## Selecting a crystal by mean nearest-neighbour distance among crystals of space group I4/mmm

Of 9 crystals of space group I4/mmm, one with a mean nearest-neighbour distance of 2.728 Å, within 0.020 Å, is sought. Each candidate is calculated in turn with optB88-vdW in SIESTA.

Each candidate, with its mean atomic mass, which is already known:

```
candidate  mean atomic mass (u)
MoSi2                        51
Na5Au3O4                     64
Cd2Pd                       110
LuGa2Ni2C                    74
BaRu2As2                     98
LuNi2B2C                     54
BaFe2As2                     80
ZnPb2Se3                    119
Mg2ZnO3                      27
```

In earlier results for crystals of space group I4/mmm, the mean nearest-neighbour distance is mostly larger where the mean atomic mass is higher. This is used to select among the candidates.

Starting with Na5Au3O4, the mean nearest-neighbour distance comes out as 2.180 Å. Since the last result is too low, the next candidate has a higher mean atomic mass: Cd2Pd, at 110 u, giving 2.834 Å. The linear estimate for the mean atomic mass is about 103 u, and of the remaining candidates BaRu2As2 comes nearest, with 98 u. It gives 2.670 Å. The search stops here with no crystal found for the target of 2.728 Å. By the rule of the search and the results so far, the mean atomic mass must lie between 98 u and 110 u, but every untried candidate lies outside this range. The closest result was that of BaRu2As2, 2.670 Å. Total: three runs.